The question is which biaxial strain in the (100) plane brings the in-plane stress of HfTaC2 (P-4m2) to -4.114 GPa, within 0.500 GPa. Calculations with vdW-DF in SIESTA answer it. The set of possible settings is limited to -2, -1, +1 and +2 %.

Run one is at +1 %. It gives 3.066 GPa. The value so far is too high. It is known that more stretching needs more tensile stress. This points to -1 %. The run there gave -2.908 GPa. Right direction, too small a step. The next setting is -2 %. It yields -5.644 GPa. The results for -2 % and -1 % straddle -4.114 GPa. These settings are neighbours. Neither result is close enough. -1 % gives the nearest value, -2.908 GPa. A straight line between the two results meets the target near -1.4 %.